At what biaxial strain in its plane does the film height of PdPtS4 (single layer) reach 2.43 Å, to within 0.01 Å? We answer this with calculations using PET-MAD-S 1.6 in UPET. Only the settings -3, -1.5, 0, +1.5 and +3 % are open to calculation, and no values in between can be tried.

Starting at 0 %, we find 2.50 Å.

We are above the target, and one run cannot show the way. A second run, at +3 %, gives 2.37 Å.

The last two points, joined by a straight line, reach the target at about +1.6 %. At +1.5 %, the nearest setting, the result is 2.43 Å.

We have our answer: +1.5 %, giving 2.43 Å. It took three runs to get there.

The following table summarizes each run described so far, keeping the order in which they were made.

```
strain (%)  height (Å)
0                 2.50
3                 2.37
1.5               2.43
```